Density of MgSnO3 (R-3) as a function of biaxial strain in the (0001) plane

The aim is to find the biaxial strain in the (0001) plane at which the density of MgSnO3 (R-3) reaches 5.63 g/cm³, within 0.01 g/cm³. This is determined from SevenNet-0+D3(BJ) calculations in SevenNet. Only the following settings can be computed: -1.5, -1, -0.5 and 0 %.

Starting at 0 %, the result is 5.53 g/cm³. The value so far is too low. Since stretching a crystal usually lowers its density, the next setting is -0.5 %, which gives 5.56 g/cm³. Fitting a straight line to the last two results puts the target near -1.67 %. The run is made at -1.5 %, the nearest available setting, giving 5.62 g/cm³. With this result the target of 5.63 g/cm³ is met within the tolerance, after three runs in total.

The following table gives every run described above, in chronological order.

```
strain (%),density (g/cm³)
0,5.53
-0.5,5.56
-1.5,5.62
```